**Search over strain along [110] under uniaxial stress for a target phonon-limited hole mobility at 300 K along the stress in AlP (zinc blende)**

We search for the strain along [110] under uniaxial stress at which the phonon-limited hole mobility at 300 K along the stress of AlP (zinc blende) reaches 143 cm²/(V s) within 20 cm²/(V s), computing each run with PBEsol in Quantum ESPRESSO. The mobility also draws on other calculations: HSE06 bands from VASP, and GGA electron–phonon couplings from Quantum ESPRESSO. We restrict the calculations to the settings -0.5, 0, +0.5 and +1 %, since the setup admits no others.

We start at -0.5 % and obtain 201 cm²/(V s). With the first setting at the edge of the range and its value too high, the search has only one direction to go. It proceeds to 0 %, which gives 98 cm²/(V s). The search ends without a match. Settings -0.5 % and 0 % sit next to each other and their results enclose 143 cm²/(V s), yet both miss the tolerance. The nearer one is 0 % at 98 cm²/(V s). Interpolating linearly between them gives roughly -0.22 %.